We search for the share of Si replaced by Ge that brings the lattice parameter a of Si (diamond) to 5.5781 Å, with a tolerance of 0.0070 Å. Each run uses PBE in Quantum ESPRESSO. The choice of settings is limited to 0, 37.5, 50, 87.5 and 100 %.

The search begins at 50 %, with a result of 5.6006 Å. Since the value is too high and the direction is unknown, we try 87.5 %. This gives 5.7214 Å. Fitting a straight line to the last two results puts the target near 43 %. The run at 37.5 %, the nearest setting, gives 5.5657 Å. The search ends without a setting inside the tolerance. The results for 37.5 % and 50 %, which are neighbours, enclose the target of 5.5781 Å. Of these, 37.5 % comes closest with 5.5657 Å. Drawing a straight line between them gives about 42 % for the target.